Finding the biaxial strain in the (0001) plane that gives GaN (wurtzite) a target basal-plane lattice thermal conductivity at 300 K

Calculations with PET-OMAD-S in UPET are used to find out at which biaxial strain in the (0001) plane the basal-plane lattice thermal conductivity at 300 K of GaN (wurtzite) equals 175.63 W/(m K), to within 2.00 W/(m K). The set of settings for which runs can be carried out is fixed to -0.75, 0, +0.75 and +1.5 %.

The first run, at 0 %, gives 207.78 W/(m K). That is higher than needed. To find out which way to go, a second run is made at −0.75 %, with the result 222.82 W/(m K). From the last two runs, a linear estimate puts the target at about +1.60 %. The run is made at +1.5 %, the nearest available setting, and gives 175.21 W/(m K). This value matches 175.63 W/(m K) within the tolerance, which ends the search.

Here is the complete set of runs from this workflow, arranged by the order of execution.

```
strain (%)	basal-plane lattice thermal conductivity at 300 K (W/(m K))
0	207.78
-0.75	222.82
1.5	175.21
```